**The volume per atom at which In (fcc) attains a specified pressure**

This brief records a search for the volume per atom that brings the pressure of In (fcc) to 5.4 GPa, to within 0.4 GPa, using RPBE as implemented in VASP. Results can be obtained at 25.326, 26.477, 27.628, 28.779, 29.93, 31.081 and 32.233 Å³. Intermediate or additional settings are not available.

The run at 32.233 Å³ returns −2.5 GPa. At this stage the result is too low. It is known that a smaller volume means a higher pressure. The search therefore moves to 28.779 Å³, where the value is 0.0 GPa. Because the previous step fell short, the search proceeds further, to 27.628 Å³. The value obtained is 1.3 GPa. From the last two runs, a linear estimate puts the target at approximately 24.0 Å³. The nearest setting that can be used is 25.326 Å³, which gives 5.4 GPa. The value is sufficiently close to the target of 5.4 GPa, and the search is complete after four runs.